## Locating the biaxial strain in the (001) plane at which NiCu3 (Pmmm) reached the desired Fermi velocity

Calculations with PBE in CP2K were made to find at which biaxial strain in the (001) plane the Fermi velocity of NiCu3 (Pmmm) would come to 5.15 ×10⁵ m/s, with a tolerance of 0.01 ×10⁵ m/s. Calculations could be performed at -3.6, -2.4, -1.2 and 0 %, and at these settings alone.

Starting at 0 %, the calculation gave 4.86 ×10⁵ m/s. A value that was too low came from the first run, which had used the outermost setting. This left settings on a single side, and the run with −2.4 % that came next gave 5.00 ×10⁵ m/s.

The previous step had fallen short of the target while going in the right direction, so −3.6 % was taken next. It gave 5.15 ×10⁵ m/s. Since the value was within the tolerance, the search concluded, having required three runs in all.